Locating the pressure at which Mg4SiSnO8 (P2/m) attains a target mean nearest-neighbour distance

This study identifies, by calculation, the pressure required for the mean nearest-neighbour distance of Mg4SiSnO8 (P2/m) to equal 1.9585 Å within 0.0010 Å. All runs use SevenNet-0 as implemented in SevenNet. The search is restricted to the discrete settings 0, 3, 6 and 12 GPa.

A first run is performed at 0 GPa and gives 1.9654 Å.

The present value is too high. Because pressure usually brings the atoms closer together, the appropriate next setting is 6 GPa, and this yields 1.9517 Å.

A linear estimate from the two latest runs gives approximately 3.0 GPa. Running at the nearest available setting, 3 GPa, yields 1.9580 Å.

This value meets the target within the tolerance, and no further calculations are required.